Finding the pressure at which H15C14SO (P-1) reaches a target band gap

The task is to tune the pressure for H15C14SO (P-1) until its band gap is 1.22 eV, give or take 0.02 eV. Each run is an HSE06+D3(BJ) calculation in VASP. These calculations start from structures relaxed with r2SCAN+D3(BJ). Only 0, 1, 2 and 4 GPa can be used as settings.

The search begins at 0 GPa, where the value is 1.43 eV. The first run used the setting at one end of the range, and its value came out too high. Only settings on one side remain, so 2 GPa is next. It gives 1.23 eV. That is close enough to 1.22 eV. We stop here.